**Finding the share of Cl replaced by Br at which Cs3P2Cl9 (P-3m1) reaches a target formation energy**

At which share of Cl replaced by Br the formation energy of Cs3P2Cl9 (P-3m1) comes to -1.417 eV/atom, within 0.008 eV/atom, is settled here by calculations with r2SCAN in VASP. Only the settings 0, 11.1, 44.4, 77.8 and 100 % were available for the runs.

With 100 % as the first setting, the result is -1.246 eV/atom. A value that is too high at an end of the range leaves just one direction to go. So the search moves to 77.8 %. This run gives -1.283 eV/atom. Although the last step moved toward the target, it fell short, and 44.4 % is tried next, giving -1.340 eV/atom.

The last step went the right way but not far enough, so the next run is at 11.1 %, further on. It gives -1.400 eV/atom. Drawing a straight line through the last two results puts the target at about 2 %, so the next run is at 0 %, the nearest setting available. It gives -1.420 eV/atom. With this value inside the tolerance, the search is complete after five runs.

Gathered here, in order of execution, are all the runs discussed in the preceding paragraphs.

<table>
<tr><th>share replaced (%)</th><th>formation energy (eV/atom)</th></tr>
<tr><td>100</td><td>-1.246</td></tr>
<tr><td>77.8</td><td>-1.283</td></tr>
<tr><td>44.4</td><td>-1.340</td></tr>
<tr><td>11.1</td><td>-1.400</td></tr>
<tr><td>0</td><td>-1.420</td></tr>
</table>